This problem asks for the biaxial strain in the (0001) plane that brings the density of AlMo3C2 (P6_3/mmc) to 7.748 g/cm³, within 0.020 g/cm³. Each run is an r2SCAN calculation in the unnamed plane-wave code. Runs are possible at -2.4, -1.2, 0, +1.2 and +2.4 %, and at no intermediate or other setting.

The first run, at +1.2 %, gives 7.447 g/cm³.

The result so far is too low, and since stretching a crystal usually lowers its density, the setting −1.2 % is the appropriate next step. It gives 7.654 g/cm³.

A straight line through the last two runs reaches the target at about −2.3 %. The nearest available setting is −2.4 %, which gives 7.758 g/cm³.

This is within the tolerance, and the search ends here.